### Which strain along [010] under uniaxial stress gives Al2Ga2InAs5 (Cm) the mean nearest-neighbour distance we want?

For Al2Ga2InAs5 (Cm), which strain along [010] under uniaxial stress gives a mean nearest-neighbour distance of 2.4893 Å, within 0.0005 Å? I find out by running PBEsol calculations in CP2K 2026.2. Keep in mind that the calculations cover just -2, -1, 0, +1 and +2 %. Values in between were not computed.

I start at −2 % and get 2.4815 Å. The current result is too low. I use the fact that stretching a crystal usually moves its atoms apart to choose the side, and run −1 %. The result is 2.4865 Å. The linear estimate from the last two runs is about −0.4 %. I use 0 %, the nearest available setting, which gives 2.4892 Å. Close enough: the search finishes here, after three runs in total.